This search looked for the biaxial strain in the (0001) plane at which YScInN3 (P-3m1) had a mean nearest-neighbour distance of 2.350 Å, within 0.002 Å. All runs used PET-OMAD-S in UPET 0.3.1. The available settings were 0, +1, +2 and +3 %, and no runs were made at other values.

At +2 %, the first calculation gave 2.337 Å.

Because stretching a crystal usually moves its atoms apart, a value that was too low pointed towards +3 %. The run at +3 % gave 2.349 Å. That result was close enough to 2.350 Å, so the search stopped after two runs.